This memo tracks a search: for FeO (rock salt), what biaxial strain in the (111) plane brings the volume per atom to 9.57 Å³ within 0.01 Å³? Each run uses PBEsol in ABINIT. We can run the calculations at 0, +0.8, +1.6 and +2.4 % and at no other settings.

Starting point: 0 %, which gives 9.54 Å³. So far the result is too low. We know that stretching a crystal usually gives it more volume, so that points to +0.8 % as the next setting. It gives 9.58 Å³. That result is within the tolerance, which wraps up the search after two runs.